Runs at different values of the pressure were performed with PBE in SIESTA 5.4.2 in order to bring the lattice parameter a of TiCu (P4/nmm) to 3.06 Å, within 0.01 Å. The settings accessible to the calculations are restricted to 0, 1.5, 3 and 6 GPa.

The first calculation, at 0 GPa, gives 3.11 Å. The last value was found to be too high. This points to the side of 1.5 GPa, because pressure usually shortens the lattice parameters, and a value of 3.10 Å was obtained with that setting. Assuming a linear dependence between the last two points, the target would be reached at about 7.5 GPa. At 6 GPa, the nearest setting available, 3.07 Å is obtained. This result meets the target within the tolerance. The search was accordingly concluded, three runs having been made in all.